This search asks which share of Ca replaced by Pb gives CaS (rock salt) a density of 7.7 g/cm³, to within 0.2 g/cm³. Each step is a PBEsol calculation in VASP. Each candidate setting must come from this list: 0, 25, 50, 75 and 100 %.

The search opens at 0 % with a result of 2.7 g/cm³.

The search starts at an extreme setting, and the value there is too low. That leaves only one direction to go. Setting 25 % comes next and yields 4.0 g/cm³.

Fitting a straight line to the last two runs, we expect the target at about 96 %. The run at 100 %, the nearest setting, returns 7.7 g/cm³.

That meets the target of 7.7 g/cm³ within the tolerance, so no further runs are needed.